The goal is a crystal with a density of states near the Fermi level of 1.01 states/eV per atom, within 0.03 states/eV per atom. The candidates are 10 films with (001) faces that contain vanadium. We compute them one after another with PBEsol in Quantum ESPRESSO.

Earlier calculations give the mean nearest-neighbour distance of each candidate, as listed below.

```
candidate	crystal structure	film	mean nearest-neighbour distance (Å)
Ti4VN5(001)	Immm	7.4 Å	2.002
NbV2Si6(001)	C222	6.4 Å	2.502
Ti3V2C5(001)	–	11 Å, V at the surface	2.029
VNi2(001)	Immm	11.3 Å	2.474
VNiAg(001)	–	8 Å, Ag at the surface	2.456
VO2(001)	rutile	4.2 Å	1.800
VNiPt(001)	–	8 Å, Pt at the surface	2.445
V(001)	bcc	8.9 Å	2.494
Ti4VCN4(001)	Immm	14.9 Å	2.054
Ta3V2C5(001)	Immm	15.3 Å	2.126
```

Earlier results for films with (001) faces that contain vanadium show that a larger mean nearest-neighbour distance mostly goes with a higher density of states near the Fermi level. This trend guides the choice of candidates. The first candidate is VNiAg(001). Its density of states near the Fermi level comes out as 0.86 states/eV per atom. Since the value is below the target, we try NbV2Si6(001), with a larger mean nearest-neighbour distance of 2.502 Å. This gives 0.98 states/eV per atom. The search is complete after two runs, as this crystal meets the target within the tolerance.